### Crystals of space group P3m1: locating a target Fermi velocity

We seek, among 15 crystals of space group P3m1, a crystal whose Fermi velocity is 4.203 ×10⁵ m/s to within 0.200 ×10⁵ m/s. Each candidate is calculated in turn using r2SCAN in VASP. The geometries used here come from an earlier relaxation with PBEsol. The candidates and their known mean atomic masses:

```
candidate  mean atomic mass (u)
HfTaCN                     96.4
NiCuRu                     74.4
TaCrN2                     65.2
CoAg                       83.4
MnSnBiN                    99.2
GaInTeSe                   97.8
NiSiN2                     28.7
CoCuSbAs                   79.8
InAuS2                     94.0
MnCoTeSe                   80.1
ZrMoCN                     53.3
InNiPdSn                   99.7
EuGeN2                     63.2
Hg2BiI                    184.3
Cu2AgAu                   108.0
```

In earlier results for crystals of space group P3m1, crystals with a higher mean atomic mass mostly have a higher Fermi velocity. This rule, which applies to crystals of space group P3m1, directs the search. The first run concerns GaInTeSe and gives 6.757 ×10⁵ m/s. This result is too high. A crystal with a lower mean atomic mass is tried next. That is EuGeN2, with a mean atomic mass of 63.2 u. It gives 1.344 ×10⁵ m/s. The line through the two most recent results reaches the target near a mean atomic mass of 81.5 u. We take MnCoTeSe (80.1 u) and obtain 4.173 ×10⁵ m/s. Since this agrees with the target 4.203 ×10⁵ m/s, the crystal sought has been found.